### Finding the biaxial strain in the (001) plane that gives SiO2 (C2) the wanted volume per atom

We want to find the biaxial strain in the (001) plane that brings the volume per atom of SiO2 (C2) to 16.9 Å³, within 0.1 Å³. The volume per atom is calculated with CHGNet 0.3.0+D3(BJ), using the chgnet package. Only the settings -2, -1, 0, +1 and +2 % can be used for the calculations.

Starting at 0 %, the calculation gives 17.1 Å³. So far the result is too high. It is known that stretching a crystal usually gives it more volume, and this points to -1 % as the next setting. That run gives 16.9 Å³. That result is close enough to 16.9 Å³, and the search stops.